# Searching among crystals that contain cadmium for a target Grüneisen parameter

Among 12 crystals that contain cadmium, a crystal is sought with a Grüneisen parameter of 1.675, within a tolerance of 0.050. The Grüneisen parameter of each candidate is calculated in turn with PBEsol, using VASP. Earlier calculations provide the shear modulus for every candidate, as given in the following table.

```
candidate,structure,shear modulus (GPa)
MgCdTe2,P3m1,12
CdPtF6,R-3,15
CdHg2S3,I-4m2,16
LiMgCdPd,F-43m,27
GaInCdTe4,I-4,16
Ga2CdS4,I-4,23
CdSnF6,R-3,15
ZnCdTe2,P-4m2,18
CdAu3,Cu3Au type,24
Zn3CdSe4,Cm,23
CdO,P4_2/mnm,13
Cd2TeS,P3m1,14
```

For crystals that contain cadmium, earlier results suggest that a higher shear modulus usually accompanies a larger Grüneisen parameter, and the candidates are chosen with this in mind.

MgCdTe2 is calculated first and gives 0.382.

This result is too low, so a crystal with a higher shear modulus is taken next: ZnCdTe2, with a shear modulus of 18 GPa. It gives 0.734.

The result lies below the target. A candidate with a higher shear modulus is therefore selected, namely Zn3CdSe4, at 23 GPa, and its calculation yields 0.655.

The result for Zn3CdSe4 has moved away from the target, contrary to the rule of thumb, which indicates that the shear modulus is not the only factor involved. The search nonetheless continues. Being too low, this value points to a crystal with a higher shear modulus. LiMgCdPd, with 27 GPa, is calculated next and gives 1.697.

This crystal is therefore the one sought, and the search ends.